This search determines the biaxial strain in the (001) plane that brings the strain normal to the plane of Ba2SrTi3O9 (Amm2) to -0.676 %, within 0.080 %. Calculations use PBEsol and are performed in VASP 6.6.1. Runs are available only at the following settings: -1.6, -0.8, +0.8 and +1.6 %.

First run: setting -1.6 %, result 1.016 %. Because a crystal that is stretched in a plane usually gets thinner across it, and the value obtained so far is too high, the search moves to +0.8 %. This run gives -0.430 %. Direction correct, step insufficient. Next run at +1.6 %: -0.854 %. Between +0.8 % and +1.6 %, two neighbouring settings, the computed value passes through the target of -0.676 %. Neither run lies within the tolerance, however. The nearest value, -0.854 %, belongs to +1.6 %. A linear fit through both results reaches the target at about +1.26 %.

Each run described above appears below, ordered by time of execution.

| strain (%) | normal strain (%) |
|---|---|
| -1.6 | 1.016 |
| 0.8 | -0.430 |
| 1.6 | -0.854 |